Exercise: at which biaxial strain in the (010) plane does the volume per atom of Co2Ir (Immm) reach 12.51 Å³, within 0.03 Å³? Calculations with PBE in VASP 6.6.1 answer this. The search is restricted to 0, +1.5, +3 and +4.5 %, since no other settings can be run.

Run 1, at 0 %, gives 12.02 Å³.

With the value too low and given that stretching a crystal usually gives it more volume, the search moves to +3 %. Result: 12.37 Å³.

A linear estimate gives about +4.2 %. The nearest setting that can be run is +4.5 %. It gives 12.52 Å³.

Close enough to 12.51 Å³, within the tolerance. Done.